Here we search among 11 crystals of four elements for a Young's modulus of 343 GPa. A result within 10 GPa counts as a match. We calculate the candidates one after another with PET-OMat-S in UPET 0.3.1.

The following table gives one value per candidate: its mean nearest-neighbour distance, as found in earlier calculations.

| candidate | structure | mean nearest-neighbour distance (Å) |
|---|---|---|
| Ti6TaNbSi8 | Fmmm | 2.598 |
| Nd2Fe3Ru3Si4 | P2/m | 2.504 |
| Ta2CrMoP4 | Pm | 2.451 |
| Cr2W2PN3 | P3m1 | 2.144 |
| YGaIn2N4 | Cm | 2.086 |
| MnAlSbS | R3m | 2.452 |
| HfTi3Nb2N6 | P4/mmm | 2.136 |
| Ag2Au3Pd4Sn3 | P-3m1 | 2.798 |
| VIr2RuO8 | Cmm2 | 1.961 |
| TiVMoN3 | P3m1 | 2.096 |
| Ga5InSb3P3 | Pm | 2.480 |

Earlier calculations on crystals of four elements show a trend that guides our choice: crystals of this kind with a larger mean nearest-neighbour distance mostly have a lower Young's modulus.

Our first choice is Ag2Au3Pd4Sn3, and the calculation gives 34 GPa.

Since the value is too low, a crystal with a smaller mean nearest-neighbour distance is chosen next. This is HfTi3Nb2N6, with 2.136 Å, and it gives 338 GPa.

This matches the target of 343 GPa, so this crystal is the one we were looking for. The search took two runs.